Finding the biaxial strain in the (0001) plane that gives ZnPbSe2 (R-3m) a chosen volume per atom

At what biaxial strain in the (0001) plane is the volume per atom of ZnPbSe2 (R-3m) equal to 23.24 Å³, within 0.05 Å³? SevenNet-l3i5 calculations in SevenNet 0.13.0 give the answer. The available settings are -3.6, -2.4, -1.2 and 0 %, and no others can be run.

The search starts at 0 %, with a result of 24.23 Å³.

The value so far is too high. Since stretching a crystal usually gives it more volume, the next setting is -1.2 %. It gives 23.89 Å³.

By a straight line through the last two points, the target lies at about -3.5 %. -3.6 % is the nearest setting and gives 23.21 Å³.

This meets the target of 23.24 Å³ within the tolerance, and the search ends after three runs.